### Finding the biaxial strain in the (10-10) plane that gives SiO2 (P6_222) a desired volume per atom

For SiO2 (P6_222), the biaxial strain in the (10-10) plane is sought at which its volume per atom comes to 13.891 Å³, within 0.030 Å³, by means of r2SCAN calculations performed with VASP 6.6.1. Calculations are available only at -1.2, 0, +1.2 and +2.4 %, so the answer can be given only in terms of these settings.

The search begins at 0 %, where the calculation yields 13.671 Å³. The present value is too low. Given that stretching a crystal usually gives it more volume, the appropriate step is towards +2.4 %, and the run at that setting returned 13.978 Å³.

A linear estimate based on the last two runs puts the target near +1.7 %. Since the closest setting available is +1.2 %, the run is made there, with a result of 13.826 Å³. At this point the search stops without success. The results for +1.2 % and +2.4 % enclose the target of 13.891 Å³, yet these neighbouring settings both miss the tolerance. Of the two, +1.2 % comes closest with 13.826 Å³, and a linear estimate between them puts the target at approximately +1.7 %.